The question is at which thickness of a film with (10-10) faces the mean nearest-neighbour distance of AlP (wurtzite) reaches 2.3122 Å, within 0.0010 Å. I answered it with SevenNet-l3i5+D3(BJ) calculations in SevenNet 0.13.0. My runs are limited to 6.7, 10, 13.4 and 16.7 Å, with nothing in between.

I started at 13.4 Å and got 2.3335 Å. The value is above the target, and with a single point I can't tell the direction, so I tried 16.7 Å next, which gives 2.3386 Å.

The change moved away from the target, so the next run was at 10 Å, in the other direction, which gives 2.3249 Å. That moves toward the target but falls short, so I pushed on to 6.7 Å. The result is 2.3117 Å. Since this is within the tolerance, I ended the search here.